Adjusting biaxial strain in the (0001) plane to set the strain normal to the plane of GaCuS2 (R-3m)

The question is at which biaxial strain in the (0001) plane the strain normal to the plane of GaCuS2 (R-3m) equals 1.6 %, to within 0.3 %. It is answered by SevenNet-l3i5 calculations carried out in SevenNet. Runs are available only at the following settings: -3, -1.5, +1.5 and +3 %.

The first run is made at +1.5 % and gives -1.3 %. As a crystal that is stretched in a plane usually gets thinner across it, a value that is too low indicates on which side to continue. The next run uses -3 % and yields 2.7 %.

The last two results, joined by a straight line, put the target near -1.8 %. The run is made at -1.5 %, the closest available setting, and gives 1.4 %. The result agrees with the target of 1.6 % within the tolerance. The search is complete after three runs.

Runs, in chronological order:

| strain (%) | normal strain (%) |
|---|---|
| 1.5 | -1.3 |
| -3 | 2.7 |
| -1.5 | 1.4 |